How the uniaxial stress of SiO2 (I4_1/amd) depends on strain along [001] under uniaxial stress: status of the search

My target is a uniaxial stress of 5.416 GPa for SiO2 (I4_1/amd), with a tolerance of 0.700 GPa. I vary the strain along [001] under uniaxial stress and calculate each setting with non-SCC DFTB in DFTB+ 25.1. I have set up calculations at -2, -1, +1 and +2 % only. Settings between these values are not possible.

My first calculation was at -2 %. The result is -16.814 GPa. The value so far was too low. Since more stretching needs more tensile stress, I moved to +1 %, on the side this points to, and obtained 3.662 GPa. The result is still short of the target, so I went further, to +2 %. The result there is 7.189 GPa. Neither +1 % nor +2 % gives a result within the tolerance, although they are neighbouring settings and the target of 5.416 GPa lies between their results. The nearest I can get is +1 %, with 3.662 GPa. By a straight line between the two results, the target would be reached at about +1.5 %.